# Selecting from crystals of four elements by band gap

The band gap should be 0.342 eV, within 0.080 eV. Candidates: 13 crystals of four elements, calculated in turn with HSE06+D3(BJ) in VASP. Before the calculations, each structure was relaxed using PBEsol.

Candidates with their known mean atomic mass:

| candidate | structure | mean atomic mass (u) |
|---|---|---|
| BaSrHgAs2 | P3m1 | 115.08 |
| Ca6AsPN2 | Pmn2_1 | 37.44 |
| BaSrCdAs2 | P3m1 | 97.44 |
| LaAgTeO | P3m1 | 97.59 |
| MgCdHg3Se5 | Imm2 | 113.33 |
| Rb2CuSbCl6 | P-3m1 | 56.89 |
| AlInSbAs | Pmm2 | 84.62 |
| In6SbAs2P3 | P-4m2 | 87.79 |
| Ga4SbAs2P | R3m | 72.68 |
| Rb2AgSbI6 | P4/mmm | 116.20 |
| AlIn2SbN2 | P3m1 | 67.73 |
| GaIn5As2P4 | P1 | 76.46 |
| BaSrZnAs2 | P3m1 | 88.03 |

The choice of candidates follows a trend seen earlier for crystals of four elements. Those with a higher mean atomic mass mostly have a smaller band gap.

1. Run 1, GaIn5As2P4: 1.288 eV.
2. Too high, so a crystal with a higher mean atomic mass is next: BaSrCdAs2 (mean atomic mass 97.44 u). It gives 0.322 eV.

This crystal is the one that was looked for, and the search ends.